Crystals of four elements: picking a crystal by its longitudinal speed of sound

Which of 11 crystals of four elements has a longitudinal speed of sound of 4.3 km/s, within 0.1 km/s? You calculate the longitudinal speed of sound for one candidate at a time with PBE in VASP. The table below lists the mean nearest-neighbour distance of each candidate, taken from earlier calculations.

| candidate | structure | mean nearest-neighbour distance (Å) |
|---|---|---|
| In2SiGeO7 | Cm | 1.77 |
| K2LiAlF6 | Fm-3m | 2.07 |
| Mg3CdTe2Se2 | Cmm2 | 2.68 |
| AlGaSbAs | Cm | 2.54 |
| ZnAl3FeNi3 | P4mm | 2.48 |
| Zn5TeSe3S | Imm2 | 2.48 |
| BaTiAl2O6 | R-3 | 1.99 |
| Sc2GaInN4 | Cmmm | 2.21 |
| Al2InSb2As | Cm | 2.60 |
| AlAuC2N4 | C2/m | 1.42 |
| Al3Ga2Sb4As | Imm2 | 2.64 |

Earlier results for crystals of four elements show that a larger mean nearest-neighbour distance mostly goes with a lower longitudinal speed of sound. We use this to choose the next candidate.

The search begins with In2SiGeO7. The calculation yields a longitudinal speed of sound of 6.2 km/s. The value is too high. Next is Zn5TeSe3S, whose mean nearest-neighbour distance of 2.48 Å is larger, and the result is 4.3 km/s. The value is close enough to 4.3 km/s, so this crystal is the answer.